The question for this entry: which of 12 crystals that contain magnesium has an effective hole mass of 2.3 mₑ, within 0.1 mₑ? We calculate the effective hole mass with r2SCAN in VASP, one candidate at a time. We did not relax the structures again here. They come from an earlier relaxation with PBEsol. For each candidate, the minimum direct gap is known from earlier calculations and is given in the following table.

```
candidate	structure	minimum direct gap (eV)
MgGeO3	C2/c	3.48
MgO	wurtzite	4.14
MgGaSe2I	P2/m	1.12
Mg5TeS4	I-4m2	2.54
Mg3CdO4	Cm	2.08
MgSc2Se4	spinel	1.52
Mg2SiGeO6	R3	5.53
Mg4GeBr4	P-43m	1.14
MgZn4O5	P3m1	1.41
MgSc2O4	R3m	3.82
MgZn2Se2S	Cmc2_1	2.70
Mg2ZnCdO4	Pmm2	2.84
```

To pick candidates we lean on earlier results for crystals that contain magnesium: those with a larger minimum direct gap mostly have a larger effective hole mass. We begin with MgZn2Se2S and obtain 0.5 mₑ. Too low. The next candidate is Mg2SiGeO6, with a larger minimum direct gap of 5.53 eV, and it gives 2.3 mₑ. That is close enough to 2.3 mₑ, and this crystal is the one we were after.